For VSi5C6 (P-4m2), a volume per atom of 11.202 Å³ is wanted, within 0.007 Å³. The strain along [001] under uniaxial stress that gives it is found from GFN1-xTB calculations in tblite. Calculations can be carried out at 0, +0.75, +1.5 and +2.25 %, and at no other settings.

First, +1.5 % is tried. It gives 11.255 Å³. The present value is too high. The side to search is set by a known relation: stretching a crystal usually gives it more volume. Accordingly +0.75 % is used. It yields 11.217 Å³. The target is approached but not reached. A run further on, at 0 %, gives 11.181 Å³. The target of 11.202 Å³ is bracketed by 0 % and +0.75 %. These settings are neighbours, so nothing lies between them. Neither result is within the tolerance. +0.75 % gives the closest value, 11.217 Å³. The estimate from a straight line between the two is about +0.44 %.

The following table shows all runs described so far. Earlier runs are placed first.

```
strain (%)  volume per atom (Å³)
1.5                       11.255
0.75                      11.217
0                         11.181
```